**Picking a crystal by its transverse speed of sound among crystals that contain zinc**

We are looking among 14 crystals that contain zinc for one with a transverse speed of sound of 3.169 km/s, give or take 0.060 km/s. Each candidate is calculated separately with SevenNet-l3i5 in SevenNet 0.13.0.

Here is the mean atomic mass of every candidate, which we know beforehand.

| candidate | structure | mean atomic mass (u) |
|---|---|---|
| Zn5Hg2TeS6 | R3m | 74.86 |
| MnZn2Cu | P4/mmm | 62.31 |
| Zn3Te2S | I-4m2 | 80.57 |
| ZrZnO3 | R3c | 40.92 |
| MgZnSiO4 | I2_12_12_1 | 25.97 |
| Y2ZnPt | P4/mmm | 109.57 |
| Zn4TeSeS2 | P3m1 | 66.53 |
| ZnTe | wurtzite | 96.49 |
| Mg2ZnCd3Te6 | P31m | 101.40 |
| ZnCuS2 | P3m1 | 48.26 |
| ZnCdO2 | P-4m2 | 52.45 |
| MgZnO2 | Cm | 30.42 |
| Mg2ZnCdS4 | P4/mmm | 44.33 |
| ZnCuO2 | P-4m2 | 40.23 |

We can use what is known for crystals that contain zinc. In earlier results, those with a higher mean atomic mass mostly had a lower transverse speed of sound, so that is how we pick.

Starting with ZnCuS2, we get 2.126 km/s. That is too low, so the next pick has a lower mean atomic mass: MgZnSiO4, at 25.97 u. It gives 3.463 km/s. A straight line through the last two results puts the target at a mean atomic mass of about 30.87 u. The nearest remaining candidate is MgZnO2, at 30.42 u, and it gives 3.187 km/s. That matches the target 3.169 km/s within the tolerance, so this is the crystal we wanted.